One candidate at a time, the shear modulus of 11 crystals that contain zirconium is calculated with PBE in the unnamed plane-wave code until one comes to 39.38 GPa, within 5.00 GPa. The volume per atom of each candidate is known from previous calculations:

| candidate | structure | volume per atom (Å³) |
|---|---|---|
| SrCaZr2O6 | Pmm2 | 14.6 |
| ZrTiPb2O6 | I4mm | 14.6 |
| ZrHfTi2S8 | P2 | 21.0 |
| ZrTiPb2O6 | P4/mmm | 13.6 |
| KLaZrTiO6 | P2/m | 13.3 |
| ZrTaN2 | P-6m2 | 11.3 |
| KLaZrSnO6 | I4/mmm | 14.1 |
| Zr4HfO10 | I4/m | 11.1 |
| ZrTa2N3 | P-62m | 11.9 |
| Zr4C3N | Pm-3m | 12.8 |
| Zr3Si3N8 | P-6 | 13.9 |

For crystals that contain zirconium, previous results link a larger volume per atom to a lower shear modulus in most cases, which informs the next choice.

Starting with SrCaZr2O6 gives a shear modulus of 47.07 GPa.

Too high. The next choice is ZrHfTi2S8, whose volume per atom is larger at 21.0 Å³. It yields 39.11 GPa.

This crystal meets the criterion, so no further candidates are checked.